The goal: among 13 crystals that contain cadmium, find a band gap of 2.29 eV. Within 0.10 eV is fine. The band gap comes from HSE06, run in VASP, candidate by candidate. We didn't relax the structures in this step. They'd been relaxed with PBEsol before.

Here's the mean atomic mass of each candidate. That part is known already.

```
candidate   structure  mean atomic mass (u)
Zn2Cd3TeS4      I-4m2                    72
Mg2Zn3CdO6         R3                    38
Mg3CdO4         Pm-3m                    31
MgZn2CdO4        Amm2                    41
TiCdAs2           R3m                    78
ZnCd7S8            Cm                    69
Cd3P2        P4_2/nmc                    80
Mg4CdO5          Immm                    29
Cd2HgF6          C2/m                    60
CdTiO3         Pna2_1                    42
CdCu2SnS4       I-42m                    61
MgCdS2           P3m1                    50
MgZnCdO3        P-3m1                    42
```

Earlier results on crystals that contain cadmium tell us something. Mean atomic masses and band gaps mostly move in opposite directions there. A higher mean atomic mass points to a smaller band gap. That guides the search.

1. First candidate: Cd3P2. Result: 0.76 eV.
2. That's below the target. We go for a lower mean atomic mass: Cd2HgF6, with 60 u. Result: 4.13 eV.
3. Put a straight line through the last two results. It puts the target at a mean atomic mass of about 71 u. Of those left, Zn2Cd3TeS4 comes closest, at 72 u. It gives 1.39 eV.
4. Draw a straight line through the last two results. Target at a mean atomic mass of about 68 u. So we take ZnCd7S8, whose mean atomic mass is 69 u. That gives 2.29 eV.

That matches 2.29 eV. This is the one. It took four runs.